The task is to find which of 13 crystals that contain titanium has a density of 5.00 g/cm³, within 0.10 g/cm³. The density is calculated for one candidate at a time, with optB88-vdW in CP2K 2026.2.

The candidates and their known mean atomic mass are listed below.

| candidate | structure | mean atomic mass (u) |
|---|---|---|
| TiO2 | I4_1/amd | 26.62 |
| Ti2Te3Se | P2_1/m | 92.92 |
| PbTiO3 | I4/m | 60.61 |
| HfTiS4 | P-3m1 | 59.10 |
| TiZnO3 | R-3 | 32.25 |
| Zr2HfTiSe8 | P2/m | 86.71 |
| HfTiN | Cmmm | 80.12 |
| TiH2 | fluorite | 16.63 |
| TiO2 | Pbcn | 26.62 |
| Ti3AlSi2 | P6_3/mmc | 37.79 |
| TiReMo2S8 | Imm2 | 56.87 |
| TiZn3 | Cu3Au type | 61.00 |
| Ti4Te3SeC2 | Amm2 | 67.73 |

For crystals that contain titanium, earlier results link mean atomic mass and density. A higher value of one mostly comes with a higher value of the other. The choice of candidates follows this. The search starts with HfTiN. The result is 9.61 g/cm³. The result is too high. So the search turns to a lower mean atomic mass. The choice is TiH2, at 16.63 u. Its result is 3.82 g/cm³. By a straight line through the last two points, the target lies near a mean atomic mass of 29.57 u. Of the candidates left, TiZnO3 is closest, with 32.25 u. It yields 5.05 g/cm³. The target of 5.00 g/cm³ is reached within the tolerance. This crystal is the answer, found after three runs.